### The density of Hf3SiO8 (Immm) as a function of the biaxial strain in the (100) plane

The question is at which biaxial strain in the (100) plane the density of Hf3SiO8 (Immm) reaches 8.420 g/cm³, within 0.010 g/cm³. Calculations with PET-OMat-S in UPET 0.3.1 provide the answer. Only the settings -2.25, -1.5, -0.75 and 0 % can be examined, as the runs are restricted to these values.

At 0 %, the initial run yields 8.337 g/cm³.

It is known that stretching a crystal usually lowers its density. As the result so far was too low, the search continued with -1.5 %, yielding 8.515 g/cm³.

According to a linear estimate from the last two runs, the target lies near -0.70 %. At -0.75 %, the nearest setting available, the calculation yields 8.426 g/cm³.

This lies within the tolerance, and the search ended there.